The aim is a maximum zone-centre phonon frequency without LO shift of 889 cm⁻¹ for SiO2 (rutile), within 2 cm⁻¹, and the strain along [110] under uniaxial stress needed for it is determined by calculation (PBE, VASP 6.6.1). The runs are limited to -1.2, 0, +1.2 and +2.4 %, and no other settings can be calculated.

A first run was made at +2.4 %, giving 885 cm⁻¹. As the value from the first run, made at the edge of the available settings, was too low, only settings on one side are left to be considered. The run with +1.2 % gives 894 cm⁻¹. With +2.4 %, the closest result of 885 cm⁻¹ is obtained, but it is not within the tolerance. The target of 889 cm⁻¹ is enclosed by the results for the neighbouring settings +1.2 % and +2.4 %. If a straight line is drawn between these two results, the target is reached at about +1.9 %.